**Search among crystals that contain gallium for a given mean nearest-neighbour distance**

Which of 11 crystals that contain gallium has a mean nearest-neighbour distance of 2.5450 Å, within 0.0300 Å? The mean nearest-neighbour distance is calculated with AM05 in SIESTA, one candidate at a time. Known mean atomic masses of the candidates:

```
candidate,mean atomic mass (u)
AlGaIn2N4 (I-4),48
GaInSbAs (Pmm2),95
Ga4AsP3 (Amm2),56
AlGa3Sb3P (Cm),79
YGaN2 (P3m1),47
Ga3In5S8 (C2),65
Ga3In5Te8 (C2),113
Al3GaTe4 (I-42m),83
GaCu3N (Pm-3m),55
AlGa5Sb6 (P3m1),92
NbGaO4 (I-4m2),38
```

The choice is guided by earlier results for crystals that contain gallium: where the mean atomic mass is higher, the mean nearest-neighbour distance is mostly larger as well.

First: Al3GaTe4, with a mean nearest-neighbour distance of 2.8165 Å. Too high. Next comes Ga3In5S8, with a lower mean atomic mass of 65 u, giving 2.5472 Å. This crystal is the one looked for, found after two runs.